### Finding the right biaxial strain in the (0001) plane for the maximum zone-centre phonon frequency without LO shift of NaAgBrCl (R3m)

The question was at which biaxial strain in the (0001) plane the maximum zone-centre phonon frequency without LO shift of NaAgBrCl (R3m) reaches 152.54 cm⁻¹, to within 0.50 cm⁻¹. I've tried to answer it with PBE calculations in GPAW 26.7.0. We can run at 0, +1, +2 and +3 %, but not at anything in between or beyond those.

Starting at +2 %, I obtained 148.79 cm⁻¹.

That is below the target. To see which way the value moves, a second run was needed, and at 0 % it gave 155.87 cm⁻¹.

A linear estimate from the last two points puts the target at roughly +0.9 %, so the next run was at +1 %, the closest available setting, giving 152.24 cm⁻¹.

That falls within the tolerance, so no further runs were needed.

The table below gathers all of those runs, in the order they were made.

```
strain (%)  max. phonon at Γ, no LO shift (cm⁻¹)
2                                         148.79
0                                         155.87
1                                         152.24
```